A target volume per atom among crystals that contain gallium

Among 13 crystals that contain gallium, we look for a volume per atom of 23.9 Å³ with a tolerance of 0.6 Å³. The volume per atom of each candidate is calculated with PET-OMAD-S in UPET, one at a time. Below, the candidates are listed together with their mean atomic mass, which is known beforehand.

```
candidate       structure  mean atomic mass (u)
Ti2GaCu            P4/mmm                    57
Sc3Zn2Ga3CdO12         Cm                    37
AlGaIn4P6            P3m1                    62
Al2Ga3As5            Imm2                    64
GaInP2                R3m                    62
Li2GaRh             F-43m                    47
Al3Ga2AsP4            R3m                    42
Ga3InN4              P3m1                    48
Al5GaAs6               Cm                    55
Al3Ga2InAs6            Cm                    65
GaN                   R3m                    42
Ga3In3Sb5N             Cm                    98
GaSb             P4_2/mnm                    96
```

The choice is guided by earlier results for crystals that contain gallium. In these, the crystals with a higher mean atomic mass mostly also have a larger volume per atom.

Candidate 1 is GaSb, with a calculated volume per atom of 30.2 Å³.

Too high. Following the rule of thumb, we pick Al3Ga2InAs6, with a lower mean atomic mass of 65 u. The result is 23.7 Å³.

This matches the target of 23.9 Å³ within the tolerance, so this crystal is the one we are looking for.